Setting the strain normal to the plane of ReW (Cmmm) by adjusting the biaxial strain in the (100) plane

Using SIESTA 5.4.2 at the PBE level, I search for the biaxial strain in the (100) plane that brings the strain normal to the plane of ReW (Cmmm) to -1.18 %, with a tolerance of 0.20 %. For this question I was limited to -2, -1, +1 and +2 %.

A first calculation at -1 % results in 1.16 %.

At this point my result was too high. It is known that a crystal that is stretched in a plane usually gets thinner across it, so the next setting I chose was +2 %, and it yielded -2.20 %.

Drawing a straight line through the two most recent results, I place the target at about +1.1 %. The calculation at +1 %, the closest setting available, yields -1.06 %.

This is close enough to -1.18 % to meet the tolerance, and I stopped there.